Target: a formation energy of -2.88 eV/atom for MgZnAl4O8 (F-43m), within 0.02 eV/atom. The share of Al replaced by Sc is varied in PBEsol runs with Quantum ESPRESSO. Calculations can be done at 0, 25, 50, 75 and 100 % and at no other settings.

A first run at 25 % yields -2.92 eV/atom.

Too low. One run gives no direction, so the second is at 75 %, giving -3.08 eV/atom.

Turning to the other side, a run at 0 % gives -2.88 eV/atom.

The target, -2.88 eV/atom, is reached within tolerance, so the search ends here after three runs.

The table lists every run from this page in the order it was made.

| share replaced (%) | formation energy (eV/atom) |
|---|---|
| 25 | -2.92 |
| 75 | -3.08 |
| 0 | -2.88 |